Matching a target Sommerfeld coefficient among crystals that contain aluminium

To find which of 11 crystals that contain aluminium came to a Sommerfeld coefficient of 1.255 mJ/(K²·mol of atoms), within 0.100 mJ/(K²·mol of atoms), candidates were calculated singly in w2dynamics with PBEsol+DMFT. Structural relaxation had been done beforehand with r2SCAN. The calculations assume a paramagnet at 600 K. Earlier calculations had given the quasiparticle mass enhancement for each candidate, listed in the table below.

| candidate | structure | mass enhancement |
|---|---|---|
| NbAl3Mo4 | P4/mmm | 1.1 |
| TiAlAg2 | P4/mmm | 1.6 |
| V2AlN | P6_3/mmc | 1.3 |
| Ti3AlC | Pm-3m | 1.2 |
| TiNbAl6 | P4/mmm | 1.1 |
| Mn3Al2Re | Amm2 | 1.5 |
| TiAl2W5 | P-4m2 | 1.0 |
| Cr2Al | I4/mmm | 1.3 |
| Al2RhIr | Heusler | 1.1 |
| Al5Mo | R32 | 1.0 |
| TiAlN2 | P4/mmm | 1.2 |

Earlier results for crystals that contain aluminium showed that those with a larger quasiparticle mass enhancement mostly had a larger Sommerfeld coefficient, and this guided the choice of candidates. The calculation for Ti3AlC, the starting candidate, gave 1.516 mJ/(K²·mol of atoms). Too high. The search moved to a smaller quasiparticle mass enhancement and chose NbAl3Mo4, at 1.1, which gave 1.502 mJ/(K²·mol of atoms). Since the value exceeded the target, the next candidate was TiAl2W5, with a smaller quasiparticle mass enhancement of 1.0. Its result was 1.223 mJ/(K²·mol of atoms). The search ended here, since this was the crystal that had been sought.